# Thickness of a film with (10-10) faces needed for a target minimum direct gap of CdSe (wurtzite)

The question is at which thickness of a film with (10-10) faces the minimum direct gap of CdSe (wurtzite) comes to 2.67 eV, within 0.04 eV. The runs use HSEsol in VASP 6.6.1. These calculations start from structures relaxed with another method, LDA. The choice of setting is limited to 3.7, 7.4, 11.1 and 14.8 Å.

The first run, at 14.8 Å, gives 1.93 eV.

The first run used a setting at one end of the range. Its value was too low. Only settings on one side remain. The next run uses 7.4 Å. It gives 2.22 eV.

The direction was right. The next run is at 3.7 Å, further along. Result: 2.67 eV.

This lies within the tolerance. The search is complete after three runs.